This section follows a search for the biaxial strain in the (11-20) plane at which the volume per atom of NaLiNb2O6 (R3) equals 12.05 Å³ within 0.03 Å³, using PET-OMat-S in UPET 0.3.1. We cannot choose the setting freely, because runs are possible only at -2, -1, 0, +1 and +2 %.

The first run, at 0 %, gives 11.98 Å³. Our current result is too low. We know from physics that stretching a crystal usually gives it more volume. This points to +1 % as the next setting, and the calculation gives 12.15 Å³. Since 0 % and +1 % are adjacent settings and the target of 12.05 Å³ lies between their results, the search cannot be refined any further. Neither result is within the tolerance. We report 0 % as the closer one, with 11.98 Å³. Drawing a straight line between the two results, the target would be reached at about +0.4 %.